Which of the crystals that contain rubidium has the wanted transverse speed of sound

Which of these 11 crystals that contain rubidium reaches a transverse speed of sound of 2.11 km/s, to within 0.08 km/s? Candidates were calculated one by one, MACE-MPA-0 in MACE 0.3.16.

The table lists the volume per atom for each candidate, from previous calculations.

| candidate | structure | volume per atom (Å³) |
|---|---|---|
| Rb2PtH4 | I4/mmm | 21.043 |
| Rb2TaNbO6 | Fm-3m | 13.654 |
| RbCa4AsO3 | P-6m2 | 24.962 |
| RbMgHBr2 | Pmmm | 25.151 |
| CsRbPtCl6 | F-43m | 32.571 |
| Rb4ZnAsP | R3m | 40.454 |
| Rb3KSn2I12 | P1 | 45.978 |
| Rb2SnBr6 | Fm-3m | 37.444 |
| RbHf2InO6 | P4/mmm | 15.365 |
| CsRb5Br2O2 | I4/mmm | 35.234 |
| RbRu2BiO6 | P4/mmm | 12.790 |

Among crystals that contain rubidium, a larger volume per atom has mostly gone with a lower transverse speed of sound in earlier results, so the search uses that.

I started with Rb2TaNbO6. Result: 4.14 km/s. That is above target. Next is Rb2SnBr6, with a larger volume per atom of 37.444 Å³. Result: 1.15 km/s. Fitting a line through the last two results gives a volume per atom of roughly 29.806 Å³. Of the remaining crystals, CsRbPtCl6 comes closest with 32.571 Å³, and gives 1.29 km/s. That is below target. Next is RbCa4AsO3, with a smaller volume per atom of 24.962 Å³. Result: 2.13 km/s. That is close enough to 2.11 km/s to be within the tolerance, so this crystal is the one sought.